### Finding the share of Al replaced by B that gives AlN (wurtzite) a set band gap

Find, with PBEsol in GPAW 26.7.0, the share of Al replaced by B that gives AlN (wurtzite) a band gap of 4.06 eV within 0.04 eV. The search is restricted to the settings 0, 16.7, 66.7, 83.3 and 100 %.

The run at 83.3 % comes out at 4.92 eV. Too high, so a probe at 66.7 % follows and gives 4.76 eV.

The trend is right but too small, so 16.7 % follows and gives 4.40 eV. Not far enough yet. Further on, at 0 %, the result is 4.06 eV. The result is close enough to 4.06 eV, so the search is complete after four runs.